Finding the biaxial strain in the (0001) plane that gives GaN (wurtzite) the wanted band gap

At what biaxial strain in the (0001) plane does GaN (wurtzite) reach a band gap of 3.24 eV, within 0.02 eV? To find out, I run calculations with G0W0@PBE in VASP 6.6.1. The structures used here come from earlier relaxations with PBEsol. The setup allows runs at -1.5, -0.75, 0, +0.75 and +1.5 %, with no settings in between or beyond these.

I start at 0 %, which gives 3.13 eV.

The value is too low, but one point does not show the direction. I try +0.75 % next, which gives 3.02 eV.

From the last two runs, a linear estimate gives -0.75 %. The closest setting available is -0.75 %, and it gives 3.17 eV.

The straight line through the two latest points crosses the target at roughly -1.45 %. At -1.5 %, the nearest setting, the value is 3.23 eV.

That is close enough to the target of 3.24 eV, and the search stops after four runs.

Below is the full list of these runs, in the order in which they were run.

| strain (%) | band gap (eV) |
|---|---|
| 0 | 3.13 |
| 0.75 | 3.02 |
| -0.75 | 3.17 |
| -1.5 | 3.23 |